Goal: the biaxial strain in the (001) plane where LaTiO3 (cubic perovskite)'s mean nearest-neighbour distance comes to 2.093 Å, within 0.002 Å. Calculations are done with r2SCAN+rVV10 in VASP 6.6.1. The available settings are -2.4, -1.2, 0, +1.2 and +2.4 %, and no others.

We begin at 0 % and get 2.126 Å. The current value is too high. Physics tells us that stretching a crystal usually moves its atoms apart. This points to −1.2 %, which gives 2.109 Å.

A straight line through the last two runs reaches the target at about −2.3 %. The nearest available setting is −2.4 %. It gives 2.092 Å. The search ends here. At −2.4 %, the value is 2.092 Å, within the tolerance.